Matching the formation energy to a target across crystals that contain tin

One of 9 crystals that contain tin is wanted whose formation energy is −1.2940 eV/atom within 0.1000 eV/atom. The formation energy comes from AM05 runs in SIESTA, one crystal per run.

Table: mean nearest-neighbour distance of each candidate, from earlier calculations.

| candidate | structure | mean nearest-neighbour distance (Å) |
|---|---|---|
| CaSnO3 | I4/mcm | 2.14 |
| SnPb2TeS2 | Imm2 | 2.96 |
| SnP | rock salt | 2.78 |
| TiSnO3 | cubic perovskite | 2.12 |
| Mg4ZnSnO6 | P-3m1 | 2.16 |
| Sr2HfSnO6 | I4/m | 2.17 |
| SnPbO3 | cubic perovskite | 2.23 |
| Ba2Hf4SnPbO12 | Pmm2 | 2.15 |
| GeSn2Se3 | P-3m1 | 2.92 |

Earlier results for crystals that contain tin show that those with a larger mean nearest-neighbour distance mostly have a higher formation energy. This guides the choice of candidates. The calculation for SnPb2TeS2, the first candidate, yields −0.4341 eV/atom. The value exceeds the target, so the next candidate has a smaller mean nearest-neighbour distance. GeSn2Se3, at 2.92 Å, gives −0.4088 eV/atom. GeSn2Se3 breaks the rule of thumb: its result lies further from the target, so more than the mean nearest-neighbour distance plays a part. Since that is too high, SnP, with a smaller mean nearest-neighbour distance of 2.78 Å, is next. Result: −0.0449 eV/atom. The result for SnP moved away from the target, against the rule of thumb, so the mean nearest-neighbour distance is not all that matters. Since that is too high, SnPbO3, with a smaller mean nearest-neighbour distance of 2.23 Å, is next. Result: −1.2763 eV/atom. This is the crystal that was looked for. Total: four runs.